For ZrTi3O8 (C222), the strain along [001] under uniaxial stress is sought at which the mean nearest-neighbour distance comes to 1.9383 Å within 0.0010 Å. The runs use rigid-ion Morse in LAMMPS 22 Jul 2025. Calculations are available only at the following settings: -1, 0, +1 and +2 %.

The run at +1 % comes first and gives 1.9320 Å. The value so far is too low. Since stretching a crystal usually moves its atoms apart, the next run uses +2 %, which gives 1.9388 Å. This is within the tolerance, which ends the search after two runs.